## Setting the pressure to match a wanted lattice parameter c for KLaTi2O6 (Amm2)

We want to find the pressure at which KLaTi2O6 (Amm2) has a lattice parameter c of 5.59 Å, give or take 0.01 Å. The runs use PBE in Quantum ESPRESSO. Calculations are possible at 0, 2, 4 and 8 GPa, and at no other settings.

We start at 8 GPa and get 5.48 Å.

The result so far is too low. Since pressure usually shortens the lattice parameters, the next run moves to 2 GPa, which gives 5.55 Å.

From the last two runs, a linear estimate lands at about -1.4 GPa. The closest setting we have is 0 GPa. There the value is 5.59 Å.

That is close enough to 5.59 Å, and the search ends after three runs.